## Finding the biaxial strain in the (010) plane that gives ThOs2B2 (Fddd) a target density

The target is a density of 13.888 g/cm³ (within 0.010 g/cm³) for ThOs2B2 (Fddd). Calculations with r2SCAN in the unnamed plane-wave code locate the required biaxial strain in the (010) plane. Runs are available at 0, +0.5, +1 and +1.5 % and at no intermediate values.

Initially, at +1.5 %, the value is 13.633 g/cm³. The value so far is too low. Since stretching a crystal usually lowers its density, the next run uses +1 % and gives 13.719 g/cm³. A straight line through the last two runs reaches the target near +0.02 %. The nearest available setting, 0 %, gives 13.891 g/cm³. Since this matches the target of 13.888 g/cm³ within the tolerance, no further runs are needed.